Here we search 14 crystals that contain phosphorus for a density of 3.3 g/cm³, allowing 0.1 g/cm³. The calculations use PET-OMat-S in UPET and treat one candidate at a time. The table below lists the mean atomic mass of each candidate, which is already known.

| candidate | structure | mean atomic mass (u) |
|---|---|---|
| GaIn2As2P5 | R3m | 60.41 |
| Ga3Sb2P | P3m1 | 80.61 |
| MgCd2AsP | P3m1 | 71.00 |
| Zn2Ge2SbP3 | C2 | 61.34 |
| AlGa2AuP4 | Pm | 60.91 |
| Li4PC2N3 | Amm2 | 12.48 |
| Ti2PN | P4/mmm | 35.18 |
| NiSnPF | P4/mmm | 56.84 |
| Al3Ga3Sb2As3P | Cm | 65.78 |
| NaAg2PS4 | I-42m | 49.74 |
| AlGa3AsPN2 | Cm | 46.26 |
| MgSnSbP | I2_12_12_1 | 73.94 |
| Al7As4P3 | C2 | 41.53 |
| Sc2AlP3 | Immm | 34.97 |

For crystals that contain phosphorus, earlier results suggest a simple trend: the mean atomic mass and the density tend to rise together, so a higher mean atomic mass mostly means a higher density. We let this trend guide the search.

We start the search with AlGa3AsPN2 and obtain 4.7 g/cm³. The result is above the target. We therefore choose a candidate with a lower mean atomic mass, namely Li4PC2N3 at 12.48 u, and obtain 1.4 g/cm³. The last two results give a linear estimate. The target should lie at a mean atomic mass of about 31.93 u. Among those left, Sc2AlP3 is closest at 34.97 u. It yields 3.2 g/cm³. This crystal is the one we were looking for, so the search ends here.